Calculations with r2SCAN in the unnamed plane-wave code are used to determine the strain along [1-100] under uniaxial stress at which the Fermi velocity of Ru (hcp) equals 6.62 ×10⁵ m/s, within a tolerance of 0.01 ×10⁵ m/s. Each run must use one of the following settings: 0, +1.2, +2.4 and +3.6 %.

A first calculation is made at +3.6 %. The result is 6.53 ×10⁵ m/s. An extreme setting was tried first. Its result falls short of the target, which leaves settings on one side only. Next: +1.2 %, with 6.66 ×10⁵ m/s. From the last two runs, a linear estimate gives about +1.9 %. The next run is made at +2.4 %, the setting closest to it, with the result 6.60 ×10⁵ m/s. Since +1.2 % and +2.4 % are neighbouring settings whose results bracket the target of 6.62 ×10⁵ m/s, and neither result is within the tolerance, no available setting satisfies the condition. The nearest result is 6.60 ×10⁵ m/s, obtained with +2.4 %. By linear interpolation the target corresponds to about +2.0 %.

For reference, the following table summarises every run in the sequence in which it was performed.

```
strain (%)  mean Fermi velocity (×10⁵ m/s)
3.6                                   6.53
1.2                                   6.66
2.4                                   6.60
```